Target: a band gap of 3.564 eV for BN (P6_3/mmc), within 0.005 eV. Calculations with rev-vdW-DF2 in Quantum ESPRESSO search over strain along [11-20] under uniaxial stress. The search is limited to runs at -1.6, -0.8, 0, +0.8 and +1.6 %.

At 0 %, the result is 3.527 eV. One run cannot tell which way raises the value. A run at -0.8 % gives 3.545 eV.

The last two runs, joined by a straight line, point to about -1.64 %. -1.6 % is the closest available and gives 3.564 eV. This is within tolerance of the target, 3.564 eV, and the search ends after three runs.